### Finding the share of Ge replaced by Si that gives Ge2N2O (Cmc2_1) the wanted mean nearest-neighbour distance

Here we search for the share of Ge replaced by Si at which the mean nearest-neighbour distance of Ge2N2O (Cmc2_1) equals 1.6848 Å to within 0.0050 Å, using SevenNet-0+D3(BJ) in SevenNet. Calculations are only available at the following settings: 0, 25, 50, 75 and 100 %.

We start at 100 %, which gives 1.6724 Å.

A first run at the outermost setting gave a value that was too low. The only way to go from there is toward the other end, so we tried 75 % next and got 1.6858 Å. This is close enough to the target of 1.6848 Å, and the search ends after two runs.